### Matching a wanted transverse speed of sound within a set of crystals that contain scandium

This search looks among 11 crystals that contain scandium for one with a transverse speed of sound of 1.938 km/s, within 0.100 km/s. Candidates are calculated one by one with SevenNet-0 in SevenNet. All candidates have a known mean atomic mass. The table gives these values.

```json
[
  {"candidate": "ScTa2GaO8 (Cm)", "mean atomic mass (u)": 50.4},
  {"candidate": "Y3ScGa2N6 (C2/m)", "mean atomic mass (u)": 44.6},
  {"candidate": "MgSc2N2F2 (F-43m)", "mean atomic mass (u)": 25.7},
  {"candidate": "YSc2InO6 (Cm)", "mean atomic mass (u)": 39.0},
  {"candidate": "LuScTe2 (R-3m)", "mean atomic mass (u)": 118.8},
  {"candidate": "YSc2AlO6 (R-3)", "mean atomic mass (u)": 30.2},
  {"candidate": "Ba2ScTaO6 (Amm2)", "mean atomic mass (u)": 59.7},
  {"candidate": "ScTi6Sn6 (P6/mmm)", "mean atomic mass (u)": 80.3},
  {"candidate": "Sc6AlInN8 (C2/m)", "mean atomic mass (u)": 32.7},
  {"candidate": "ScGeSbTe4 (Cmme)", "mean atomic mass (u)": 107.1},
  {"candidate": "YScAlInO6 (R3)", "mean atomic mass (u)": 37.2}
]
```

We choose candidates using a trend in earlier results for crystals that contain scandium. In these, the transverse speed of sound is mostly lower when the mean atomic mass is higher. We start with LuScTe2, which gives 1.606 km/s. The result is below the target. The next choice is ScGeSbTe4, with a lower mean atomic mass of 107.1 u. It gives 1.873 km/s. The value fits the target within the tolerance. The search ends after two runs.